### Matching a wanted band gap among crystals that contain sodium

Here the aim is to find, among 9 crystals that contain sodium, one with a band gap of 3.13 eV, within 0.09 eV. The calculations use B3LYP in the unnamed plane-wave code and cover one candidate at a time. The crystal structures had been relaxed with PBEsol before these calculations.

The following table gives the mean atomic mass of every candidate. This property is known in advance.

| candidate | structure | mean atomic mass (u) |
|---|---|---|
| NaCoO2 | R-3m | 28.5 |
| Na2NiO2 | Immm | 27.3 |
| NaLiGa2Se4 | C222_1 | 60.7 |
| Na2SO4 | Fddd | 20.3 |
| Na2In3AgS6 | C2/m | 57.6 |
| BaNaP | P-62m | 63.8 |
| NaAgSe | P4/nmm | 69.9 |
| CsNaSe | P4/nmm | 78.3 |
| NaInS2 | R-3m | 50.5 |

The choice is guided by earlier results. For crystals that contain sodium, those with a higher mean atomic mass mostly show a smaller band gap.

First, NaAgSe is calculated. The result is 1.36 eV.

The result is too low. The next candidate is NaInS2, with a lower mean atomic mass of 50.5 u. It gives 3.14 eV.

This crystal is the one sought. The search took two runs.